The density of ZrW2 (cubic Laves) is to be brought to 13.474 g/cm³, with a tolerance of 0.010 g/cm³, by varying the strain along [111] under uniaxial stress. All values are obtained from PET-MAD-S 1.6 calculations in UPET. It is assumed that runs are possible at -1.2, 0, +1.2 and +2.4 % and at no other settings.

First, the calculation is carried out at 0 %. The result is 13.641 g/cm³. The next setting is fixed by the observation that stretching a crystal usually lowers its density. As the present value is too high, the run is made at +1.2 %. It gives 13.555 g/cm³. The linear estimate from the last two runs is about +2.3 %. Since +2.4 % is the nearest available setting, it is chosen, and it gives 13.473 g/cm³. The result agrees with the target within the tolerance, so the search is stopped after three runs.